This search looks for the pressure that gives BiClO (P4/nmm) a lattice parameter a of 3.93 Å, within 0.01 Å. Each run is a calculation with PBE+D3(BJ) in CP2K 2026.2. The calculations could be run only at 0, 2, 4 and 6 GPa.

A first run at 0 GPa returns 3.95 Å. A known effect guides the next step: pressure usually shortens the lattice parameters. The value so far is too high. So the search moves to 4 GPa. That run gives 3.91 Å. A straight line through the last two runs reaches the target at about 2.0 GPa. The nearest available setting is 2 GPa, which gives 3.93 Å. The value falls within the tolerance. With three runs, the search is complete.